## Required biaxial strain in the (001) plane for a given volume per atom of Sr2RuSnO6 (I4/m)

I want to know at what biaxial strain in the (001) plane the volume per atom of Sr2RuSnO6 (I4/m) comes to 13.77 Å³, within 0.05 Å³, and I determine this from PBE calculations run in VASP 6.6.1. Only the following settings can be run: 0, +1.2, +2.4 and +3.6 %.

A first calculation at +3.6 % yields 13.86 Å³. The value so far is too high. Since stretching a crystal usually gives it more volume, I moved to +1.2 %, which gave 13.41 Å³.

Somewhere between +1.2 % and +3.6 % the result should pass the target. At +2.4 %, inside that range, I get 13.63 Å³. The search ends without a match. Between the neighbouring settings +2.4 % and +3.6 % the result crosses 13.77 Å³, but neither run is within tolerance. I record +3.6 % as the closest, with 13.86 Å³, and estimate by straight-line interpolation that 13.77 Å³ would be reached at about +3.1 %.